**Finding a crystal with a chosen mean nearest-neighbour distance among crystals of space group P2/m**

Candidates are calculated one after another until one has a mean nearest-neighbour distance of 2.576 Å, within 0.007 Å. The pool holds 8 crystals of space group P2/m. The method is PBE+D3(BJ) in VASP.

The candidates and their known mean atomic masses are listed below.

| candidate | mean atomic mass (u) |
|---|---|
| VBiS4 | 64.7 |
| ZrTaSe4 | 98.0 |
| HfNbS4 | 66.6 |
| NbVSn2Se8 | 84.4 |
| ZrHfSe2S2 | 82.0 |
| ZrTi3S8 | 40.9 |
| HfTaSe4 | 112.6 |
| HfSeS | 96.5 |

This search draws on earlier results for crystals of space group P2/m. In those, the mean nearest-neighbour distance was mostly larger when the mean atomic mass was higher. The next candidate is chosen accordingly.

For ZrTi3S8, the first candidate, the mean nearest-neighbour distance is 2.432 Å. A result that is too low calls for a higher mean atomic mass. The candidate NbVSn2Se8 has 84.4 u. It yields 2.629 Å. If the last two results are joined by a straight line, the target corresponds to a mean atomic mass of roughly 72.7 u. Among those not yet calculated, HfNbS4 (66.6 u) is nearest, and the result is 2.485 Å. The last two results, joined by a straight line, suggest a mean atomic mass of about 77.8 u. Among those left, ZrHfSe2S2 (82.0 u) is closest, and it gives 2.583 Å. This result meets the target of 2.576 Å. The search ends with this crystal.